**Which biaxial strain in the (100) plane gives Si2Ge3Pb (Cm) the wanted mean nearest-neighbour distance**

At which biaxial strain in the (100) plane does the mean nearest-neighbour distance of Si2Ge3Pb (Cm) come to 2.471 Å, within 0.001 Å? This was answered with MACE-MPA-0 calculations in MACE 0.3.16. Runs were possible only at 0, +0.75, +1.5 and +2.25 %.

The first run, at 0 %, gave 2.465 Å.

The value so far was too low. Since stretching a crystal usually moves its atoms apart, the next run used +1.5 %, which gave 2.476 Å.

A linear estimate from the last two runs put the target near +0.82 %. The run at +0.75 %, the closest setting available, gave 2.471 Å.

The result fell inside the tolerance, so no further runs were made. The search took three runs.